## Screening crystals of three elements for a target Young's modulus

Among 9 crystals of three elements, which one has a Young's modulus of 66.6 GPa, to within 4.0 GPa? Candidates are calculated one after the other with PET-OMAD-S in UPET. The following table gives the mean nearest-neighbour distance of each candidate, taken from previous calculations.

```
candidate  structure  mean nearest-neighbour distance (Å)
CdSnSe2         R-3m                               2.8655
LaSc3As4       Pm-3m                               2.8225
NaZnP         P4/nmm                               2.6403
YCuO2           R-3m                               1.9187
Ge3Pb5C2       I-4m2                               2.5322
CuAgRu          I4mm                               2.6091
LuPO4       I4_1/amd                               1.6717
Ag6AsP        P4/mmm                               2.8396
SrAs2O6        P-31m                               1.9401
```

Earlier results for crystals of three elements show that those with a larger mean nearest-neighbour distance mostly have a lower Young's modulus. This relation is used to guide the choice of candidates. The first candidate is LuPO4, whose Young's modulus comes out as 172.3 GPa. The target has been exceeded, which calls for a larger mean nearest-neighbour distance. The next candidate is NaZnP, with 2.6403 Å, and the result is 67.9 GPa. This is the crystal that was sought, and the search concludes here.